The question taken up next concerns Sr3AlAs3 (Cmce): which strain along [100] under uniaxial stress gives it a mean nearest-neighbour distance of 2.705 Å, to within 0.002 Å? It is settled by calculations with PET-OMAD-S in UPET 0.3.1. Calculations are available at -4.5, -3, -1.5 and 0 % and at no other settings.

At 0 %, the starting point, the result is 2.753 Å.

It is known that stretching a crystal usually moves its atoms apart. Given a value that is too high, the search turns to -3 %, where the result is 2.724 Å.

A straight line through the last two runs reaches the target at about -5.0 %. The nearest available setting is -4.5 %, which gives 2.706 Å.

The target of 2.705 Å is thereby met within the tolerance, after three runs in all.